It is asked at which biaxial strain in the (001) plane the density of states near the Fermi level of ZrInCuBi (P4/nmm) reaches 0.436 states/eV per atom, within 0.005 states/eV per atom. The question is answered by calculations with PBE in VASP 6.6.1. The settings open to calculation are restricted to -2, -1, 0, +1 and +2 %.

The starting point is +2 %, for which 0.491 states/eV per atom is found. The first run was made at the outermost setting available, and the value it gave lies above the target. Only settings on one side therefore remain, and the next run is made at 0 %, which gives 0.439 states/eV per atom. The tolerance is thereby met, and no further runs are needed.